Aim of this experiment: find the strain along [001] under uniaxial stress that brings the volume per atom of TaNb3CN3 (Pmm2) to 10.725 Å³ (tolerance 0.006 Å³). Method: PBEsol, as implemented in VASP. For this question, only the settings -1, -0.5, 0, +0.5 and +1 % are open to us in the runs.

At 0 %, the first calculation gives 10.786 Å³. Known from physics: stretching a crystal usually gives it more volume. With the current value too high, the search moves to −1 % and obtains 10.728 Å³. The result is within the tolerance, which completes the search. In total we made two runs.